At what biaxial strain in the (100) plane does HfGeSn2O8 (Pmmm) get a minimum direct gap of 1.225 eV, within 0.010 eV? Calculations with PBEsol in VASP 6.6.1 answer that. Settings other than -1.6, -0.8, 0, +0.8 and +1.6 % could not be run, so only those values are covered.

I began at -0.8 % and got 1.304 eV. Since the value is too high and a single point gives no direction, I tried 0 % next, which gives 1.230 eV. Close enough: the result is within tolerance, and two runs were needed in total.